## Which pressure gives SrCl2 (fluorite) the minimum optical phonon frequency I want

To find the pressure at which the minimum optical phonon frequency of SrCl2 (fluorite) comes to 167.17 cm⁻¹, give or take 2.00 cm⁻¹, I did a series of PBEsol runs in VASP. The only settings available for runs are 0, 1.5, 3 and 4.5 GPa.

At 0 GPa the result is 141.30 cm⁻¹.
The next run uses 1.5 GPa and gives 155.21 cm⁻¹. I chose it because the first run, made at the extreme setting, gave a result that was too low, so only settings on one side were left.
By a straight line through the two latest results the target lies at about 2.8 GPa. At 3 GPa, the closest available, I get 167.31 cm⁻¹.
That is within the tolerance, so the search ends here.